Which of 8 sheets that contain tellurium has an interlayer binding energy of 0.84 J/m², within 0.01 J/m²? Candidates are calculated one by one with PBE+D3(BJ) in GPAW 26.7.0. For each candidate, layer spacing is already known from earlier calculations:

```
candidate                     form  layer spacing (Å)
SnTe2         parallel, Te over Te               7.35
WTeS            parallel, S over W               6.42
Y2Te2Se       parallel, Te over Te              10.66
BiAsTeSe2  turned 180°, Te over Se              10.48
Bi2Te3     turned 180°, Te over Te              11.33
ZrTeSe     turned 180°, Te over Zr               6.67
Pt2TeS      turned 180°, S over Pt               6.59
GaInTeSe      parallel, Se over Ga               8.31
```

Earlier results on sheets that contain tellurium show a trend: where layer spacing is larger, interlayer binding energy is mostly lower. Candidates are chosen with this in mind.

SnTe2 is run first and gives 0.24 J/m². This lies below the target. A crystal with a smaller layer spacing is tried next: Pt2TeS, at 6.59 Å. The result is 0.84 J/m². That matches the target of 0.84 J/m², so this crystal is the answer. Search closed after two runs.